**Tuning the volume per atom of PtMo3 (Pm-3n) by share of Mo replaced by Nb**

Search over share of Mo replaced by Nb for PtMo3 (Pm-3n). Goal: volume per atom = 15.57 Å³ within 0.09 Å³. Runs: r2SCAN, VASP. Runs are available only at 0, 16.7, 50, 83.3 and 100 %.

First run at 100 % gives 17.25 Å³. Result of the first run is above the target. That run already sat at the limit of the range, so the search can only move one way. 50 % gives 16.40 Å³.

A line through the last two results gives about 1 %. Nearest setting is 0 %, result 15.52 Å³. That meets the tolerance. No further runs needed.

Summary of all runs above, oldest first:

| share replaced (%) | volume per atom (Å³) |
|---|---|
| 100 | 17.25 |
| 50 | 16.40 |
| 0 | 15.52 |